### Searching crystals of space group I4_1/amd for a target volume per atom

Among 9 crystals of space group I4_1/amd, we look for one with a volume per atom of 11.8 Å³, to within 0.1 Å³. Candidates are calculated one after another with PET-OMAD-S+D3(BJ) in UPET. Known values of the mean atomic mass for the candidates are listed here.

| candidate | mean atomic mass (u) |
|---|---|
| SiO2 | 20 |
| ZrSiO4 | 31 |
| HfO2 | 70 |
| TaBiO4 | 76 |
| ScInN2 | 47 |
| HfTiO4 | 48 |
| TiO2 | 27 |
| YInN2 | 58 |
| ZrO2 | 41 |

Earlier results hold a useful trend for crystals of space group I4_1/amd. Their volumes per atom mostly rise with their mean atomic masses, so a higher mean atomic mass points to a larger volume per atom, and this guides the choice. For the first candidate, ScInN2, the result is 11.6 Å³. Too low, so we move to a higher mean atomic mass. For HfTiO4, with 48 u, the result is 11.8 Å³. The match is within the tolerance, so the search over crystals is complete.